### Strain along [001] under uniaxial stress and the mean nearest-neighbour distance of LaAlO3 (cubic perovskite)

The task is to find the strain along [001] under uniaxial stress at which the mean nearest-neighbour distance of LaAlO3 (cubic perovskite) reaches 2.0279 Å, within 0.0010 Å. PBEsol calculations in the unnamed code provide the answer. The setup permits calculations at -3, -2, -1 and 0 % and at no other settings.

Starting at 0 %, the result is 2.0420 Å. The current result is too high, and stretching a crystal usually moves its atoms apart. The search therefore tries −2 % next and obtains 2.0274 Å. That result meets the tolerance, and the search ends after two runs. Between the calculated points, the value reaches exactly 2.0279 Å at roughly −1.93 %.